# Target density within crystals of two elements

Which of 9 crystals of two elements has a density of 1.259 g/cm³ within 0.300 g/cm³? Density is calculated one candidate at a time with PBE in the unnamed plane-wave code. Candidates and their known mean atomic mass:

| candidate | structure | mean atomic mass (u) |
|---|---|---|
| Ca2Se | I4/mmm | 53.0 |
| La2O3 | P4mm | 65.2 |
| Li3N | P6/mmm | 8.7 |
| KMo | CsCl type | 67.5 |
| KBr | R3m | 59.5 |
| Tl2H | R3m | 136.6 |
| AlRu4 | P2_1/m | 86.3 |
| NbP | zinc blende | 61.9 |
| LuC | zinc blende | 93.5 |

Among crystals of two elements, those with a higher mean atomic mass have mostly had a higher density in earlier results, which guides the search. KMo first. Its density comes out as 4.349 g/cm³. The value is above the target, so the next candidate has a lower mean atomic mass. This is Ca2Se (53.0 u), which gives 2.952 g/cm³. Above the target, so a lower mean atomic mass is tried next. Li3N, at 8.7 u, gives 1.308 g/cm³. Match found after three runs: this crystal meets 1.259 g/cm³ within tolerance.